Using GPAW with PBE, we change the biaxial strain in the (0001) plane for K5AgS3 (P-62m) until its mean nearest-neighbour distance lies within 0.0010 Å of 2.9074 Å. Only 0, +0.5, +1 and +1.5 % are available as settings for the runs.

Starting point: 0 %, giving 2.9002 Å. The current result is too low. Because stretching a crystal usually moves its atoms apart, the step goes to +1 %. It gives 2.9133 Å. From a straight line through the last two points, the target lies at about +0.55 %. At +0.5 %, the nearest available setting, the run gives 2.9068 Å. That meets the target 2.9074 Å within the tolerance. Search complete after three runs.